Goal: find which of 12 crystals that contain gallium has a minimum direct gap of 2.8 eV, within 0.1 eV. The minimum direct gap is calculated for one candidate at a time with MS2 in VASP. Geometries come from an earlier relaxation with PBEsol.

Each candidate is listed with its mean atomic mass, which is already known.

| candidate | mean atomic mass (u) |
|---|---|
| Sr2NbGaO6 (P4/mmm) | 43.39 |
| GaInN2 (P3m1) | 53.14 |
| GaInS3 (R32) | 56.14 |
| AlGaInP3 (P3m1) | 50.74 |
| AlGa2BN4 (Pm) | 29.16 |
| LiGaTeS (R3m) | 59.08 |
| LaGa2BiO6 (P-3m1) | 58.33 |
| Ga4SbAs3 (I-42m) | 78.18 |
| ScGaSi2O7 (C2) | 25.71 |
| Ga3InP4 (R3m) | 55.99 |
| AlGaIn6As8 (Pm) | 86.56 |
| AlGa4AsP4 (Imm2) | 50.47 |

Among crystals that contain gallium, a higher mean atomic mass has mostly gone with a smaller minimum direct gap in earlier results, so that guides which candidate to try. First candidate: Ga3InP4, with a minimum direct gap of 1.5 eV. Since the value is too low, Sr2NbGaO6 is tried next for its lower mean atomic mass of 43.39 u. It gives 1.7 eV. To raise the result, the next crystal has a lower mean atomic mass: AlGa2BN4, at 29.16 u. Its calculation gives 2.7 eV. That matches the target of 2.8 eV within the tolerance. Search done after three runs.